**Screening crystals of space group P-6m2 for a prescribed Fermi velocity**

Calculations with LDA in Quantum ESPRESSO are used to search 8 crystals of space group P-6m2 for one with a Fermi velocity of 5.0 ×10⁵ m/s, within 0.1 ×10⁵ m/s. Only one candidate is calculated at a time. All structures used here had been relaxed beforehand, with PBE+D3(BJ). The search is guided by the mean atomic mass, which is known for each candidate and given in the table below.

| candidate | mean atomic mass (u) |
|---|---|
| HgSiN2 | 64 |
| ZnSiN2 | 30 |
| Al2SbP | 52 |
| In2PN | 69 |
| BePbN2 | 61 |
| ZnGeN2 | 42 |
| HgSnN2 | 87 |
| AlPN2 | 21 |

Among crystals of space group P-6m2, a higher mean atomic mass has mostly been found to go with a lower Fermi velocity. The choice of candidates is guided accordingly.

For HgSiN2, taken first, the Fermi velocity comes out as 4.1 ×10⁵ m/s.

This is too low, so a crystal with a lower mean atomic mass is taken next: ZnGeN2, whose mean atomic mass is 42 u. It gives 3.4 ×10⁵ m/s.

The outcome for ZnGeN2 moves away from the target, so the mean atomic mass is seen to be an imperfect guide. The search is continued with the remaining candidates. Since the result falls short of the target, the next candidate should have a lower mean atomic mass. AlPN2 is chosen (21 u), and 5.0 ×10⁵ m/s is obtained.

Since the target of 5.0 ×10⁵ m/s is met within the tolerance, this crystal is taken as the answer.